For Ga4As3P (Amm2), the aim was to find the strain along [100] under uniaxial stress at which the band gap came to 0.968 eV, to within 0.020 eV. This was done by calculations with HSE06@PBE, using GPAW 26.7.0. The crystal structures had been relaxed beforehand with PBE. Calculations could be performed at 0, +1.2, +2.4 and +3.6 %, and at these settings alone.

Starting at 0 %, the calculation gave 1.196 eV. The first run used the extreme setting at one end of the available range, and its value was already too high. Only settings on one side of it could therefore bring the value down, and the next run used +1.2 %, which gave 1.100 eV. A linear estimate from the last two runs placed the target near +2.9 %. The run was made at the nearest available setting, +2.4 %, and gave 0.978 eV. The result was therefore close enough to the target of 0.968 eV, and no further runs were made.